Take AlGa5As6 (Cm). Which biaxial strain in the (001) plane gives it a mean nearest-neighbour distance of 2.491 Å, to within 0.001 Å? We'll find out by running PBE in GPAW. We can't pick any setting we like. We can run at -1, -0.5, 0, +0.5 and +1 %, and only there.

First run: -1 %. Result: 2.479 Å.

Right now we are too low. Here is the physics: stretching a crystal usually moves its atoms apart. That points to 0 %. The result is 2.490 Å. That is inside the tolerance. We end the search after two runs.